### How the pressure was adjusted to set the lattice parameter c of ScTaO4 (P-4m2)

In this example we wanted to know at which pressure the lattice parameter c of ScTaO4 (P-4m2) reached 5.1139 Å, within 0.0060 Å. We answered this with PBEsol calculations in VASP. We restricted ourselves to 0, 2.5, 5, 7.5 and 10 GPa, because no calculations could be carried out at any other setting.

We started at 5 GPa and got 5.0830 Å. We were too low at this stage. Since pressure usually shortens the lattice parameters, we moved to 2.5 GPa, on the side that should correct this. That run gave 5.1140 Å. The value lay within the tolerance, and the search was complete after two runs. If we interpolated between our runs, exactly 5.1139 Å would come at about 2.51 GPa.